Find the pressure for which the shortest interatomic distance of MoSi2 (I4/mmm) is 2.561 Å, to within 0.004 Å. The shortest interatomic distance comes from PBE calculations in the unnamed code. The available settings are -2, -1, 0, 0.9, 2.1, 4.5, 9, 15, 22.5 and 30 GPa. There are no runs at any other setting.

We start at 0 GPa. That gives 2.596 Å.

The value so far is too high. Since pressure usually brings the atoms closer together, the next setting to try is 15 GPa, on the side that this points to. It gives 2.563 Å. This lies within the tolerance of the target, and the search is done.